Choosing the strain along [110] under uniaxial stress that gives SiGeSn2 (P-4m2) a wanted volume per atom

The question is at which strain along [110] under uniaxial stress the volume per atom of SiGeSn2 (P-4m2) reaches 27.859 Å³, within 0.010 Å³. Calculations with r2SCAN in GPAW answer it. We can run calculations at the following settings only: -1, -0.5, 0, +0.5 and +1 %.

The search starts at +1 %. The result is 27.975 Å³. The last value was too high. It is known that stretching a crystal usually gives it more volume. We therefore try +0.5 %. With this setting the result is 27.915 Å³. A straight line through the two latest runs suggests about +0.03 %. The run is made at 0 %, the closest available setting. It gives 27.857 Å³. That meets the target of 27.859 Å³. No further runs are needed.